Strain along [0001] under uniaxial stress required for a target volume per atom in BP (wurtzite)

The strain along [0001] under uniaxial stress at which the volume per atom of BP (wurtzite) reaches 11.536 Å³, within 0.020 Å³, is sought by calculations with PBEsol in Quantum ESPRESSO 7.5. The available settings are limited to -3.6, -2.4, -1.2 and 0 %.

A value of 11.404 Å³ results from the initial run at −1.2 %. The value obtained so far is too low. Since stretching a crystal usually gives it more volume, 0 % was run next, and 11.525 Å³ was obtained. With this, 11.536 Å³ is reached within the tolerance, and no further setting is tried.